Biaxial strain in the (100) plane required for a target in-plane stress of Si3GeO8 (C2/m)

At which biaxial strain in the (100) plane does the in-plane stress of Si3GeO8 (C2/m) reach 7.6 GPa, within 0.8 GPa? Calculations with SevenNet-l3i5 in SevenNet 0.13.0 answer this. The choice of setting is restricted to -1.5, -0.75, +0.75 and +1.5 %.

At −1.5 %, the first result is −7.5 GPa. The current value is too low. It is known that more stretching needs more tensile stress, so the search moves to +0.75 % and obtains 3.8 GPa.

A linear estimate from the last two runs puts the target near +1.51 %. The closest setting available is +1.5 %, which gives 7.6 GPa. This meets the target within the tolerance, and no further runs are needed.

The runs are given below in the sequence in which they were performed.

<table>
<tr><th>strain (%)</th><th>in-plane stress (GPa)</th></tr>
<tr><td>−1.5</td><td>−7.5</td></tr>
<tr><td>0.75</td><td>3.8</td></tr>
<tr><td>1.5</td><td>7.6</td></tr>
</table>